We want the pressure at which AlGa6SbAs6 (Cm) has a lattice parameter c of 11.9630 Å, to within 0.0100 Å. The runs use PET-MAD-S 1.6 in UPET. The available settings are 0, 1, 2 and 4 GPa. There are no runs at any other setting.

The first run is at 0 GPa and gives 12.1902 Å. The value so far is too high. Since pressure usually shortens the lattice parameters, the next setting to try is 2 GPa, on the side that this points to. It gives 12.0675 Å. A straight line through the last two runs reaches the target at about 3.7 GPa. The nearest available setting is 4 GPa, which gives 11.9610 Å. This lies within the tolerance of the target, and the search is done.